This search concerned the biaxial strain in the (001) plane needed for FeNi3 (I4/mmm) to reach a strain normal to the plane of -3.39 %, within 0.30 %. The strain normal to the plane was calculated with CHGNet 0.3.0, using the chgnet package. Runs were possible at -2.4, -1.2, +1.2 and +2.4 % and at no intermediate or further settings.

Starting at +1.2 %, the first result was -1.70 %.

The value so far was too high. Since a crystal that is stretched in a plane usually gets thinner across it, the next run used +2.4 %, which gave -3.38 %.

The result lay within the tolerance of the target, so the search for -3.39 % was complete after two runs.